The objective is to find, among 9 crystals of space group Ima2 that contain sulfur, a crystal whose density is 5.473 g/cm³ within 0.100 g/cm³. Each candidate is calculated separately with r2SCAN in VASP. Each candidate is listed below together with its known mean atomic mass.

| candidate | mean atomic mass (u) |
|---|---|
| WSnSeS3 | 79.62 |
| CdHgSeS | 106.01 |
| GeSnSeS3 | 61.08 |
| Tl2SeS | 129.95 |
| In2TeS | 97.32 |
| Mg2SeS | 39.91 |
| PtSnSeS3 | 81.49 |
| PbSeS | 106.08 |
| CdZnS2 | 60.48 |

Among crystals of space group Ima2 that contain sulfur, a higher mean atomic mass has in earlier results mostly gone with a higher density. The choice of candidates is guided accordingly. The first candidate is GeSnSeS3, whose density comes out as 4.485 g/cm³. To raise the result, the next crystal has a higher mean atomic mass: WSnSeS3, at 79.62 u. Its calculation gives 5.495 g/cm³. This is the crystal that was sought, and the search ends.